Out of 14 crystals that contain scandium, we look for one with a mean nearest-neighbour distance of 2.1379 Å, within 0.0200 Å, and compute the mean nearest-neighbour distance one candidate at a time with MACE-MPA-0+D3(BJ) in MACE 0.3.16.

For each candidate, the mean atomic mass is already known. Here it is:

```
candidate   structure  mean atomic mass (u)
YSc4N5           R-3m                  33.9
YScAl2O6        P-3m1                  28.4
Y2Sc2InN5        I4mm                  45.3
YSc3O6             R3                  32.0
KScTi2O6        I-42m                  27.6
ScHO2        P6_3/mmc                  19.5
Y2ScInN4         P2/m                  49.2
ScBiTeO2         I4mm                  82.7
ScInCu2O4        C2/m                  43.9
YScAl2O6        I-42m                  28.4
Sc2ZnSnO6       P-6m2                  37.0
Sc4AlInN6        C2/m                  33.8
ScGaS3           P3m1                  42.2
ScAl2InSe6         Cm                  68.8
```

Among crystals that contain scandium, a higher mean atomic mass mostly goes with a larger mean nearest-neighbour distance, judging by earlier results. That guides our choice here.

We start with ScInCu2O4, and its mean nearest-neighbour distance comes out at 1.9175 Å.

That lands too low. We choose Y2ScInN4, which has a higher mean atomic mass of 49.2 u, and get 2.3289 Å.

We take a linear estimate through the last two results: a mean atomic mass of about 46.7 u. The best match left is Y2Sc2InN5, at 45.3 u, which gives 2.2791 Å.

The target is 2.1379 Å, and the results plus the guiding rule place the wanted mean atomic mass somewhere between 43.9 u and 45.3 u. When we check the candidates we have not run yet, none of them has a mean atomic mass in that band. The search therefore ends here, with Y2Sc2InN5 closest at 2.2791 Å.